Tuning the volume per atom of Ba2TaSbO6 (Fm-3m) by pressure

Calculations with LDA in GPAW 26.7.0 were used to locate the pressure at which the volume per atom of Ba2TaSbO6 (Fm-3m) came to 14.038 Å³, within 0.040 Å³. Only the settings 0, 2.5, 5 and 10 GPa were available for the calculations.

At 0 GPa, the initial run resulted in 14.838 Å³. It is known that pressure lowers the volume per atom. As the current value was too high, 2.5 GPa was tried next and yielded 14.606 Å³.

A linear estimate from the last two runs placed the target near 8.6 GPa. The run at 10 GPa, the closest available setting, yielded 14.012 Å³. The result was accordingly accepted as matching the target of 14.038 Å³, and the search was stopped.